The density of BaSrBi (Imm2) as a function of the biaxial strain in the (100) plane

This search aims to find the biaxial strain in the (100) plane at which BaSrBi (Imm2) attains a density of 5.64 g/cm³, to within 0.02 g/cm³, using PET-OMat-S calculations in UPET. Only the settings -3.6, -2.4, -1.2 and 0 % were available for the calculations, and any answer must be drawn from them.

Starting at 0 %, the calculation returns 5.51 g/cm³.

The value so far was too low. Because stretching a crystal usually lowers its density, the next run used -2.4 %, which gave 5.70 g/cm³.

From the last two runs, a linear estimate puts the target at roughly -1.6 %. At -1.2 %, the closest setting available, the result is 5.60 g/cm³.

The search ended without a match. The target of 5.64 g/cm³ lies between the results for -2.4 % and -1.2 %, which are adjacent among the available settings, yet both miss it by more than the tolerance. The nearest result is 5.60 g/cm³, for -1.2 %, and linear interpolation places the target at about -1.7 %.